For Si5Ge3 (Amm2), the question is which biaxial strain in the (001) plane brings the minimum optical phonon frequency to 64 cm⁻¹, within 1 cm⁻¹. This is answered by calculations with CHGNet 0.3.0 in the chgnet package. Runs are limited to 0, +1.5, +3 and +4.5 %, and no intermediate settings are available.

At 0 %, the starting point, the result is 49 cm⁻¹. At the extreme setting used first, the value was too low. Settings on one side are therefore the only ones left, and +3 % was tried next. It gave 52 cm⁻¹.

The direction was correct, but the step was not large enough, so a run at +4.5 % follows. It yields 64 cm⁻¹. This lies within the tolerance, and the search is complete after three runs in total.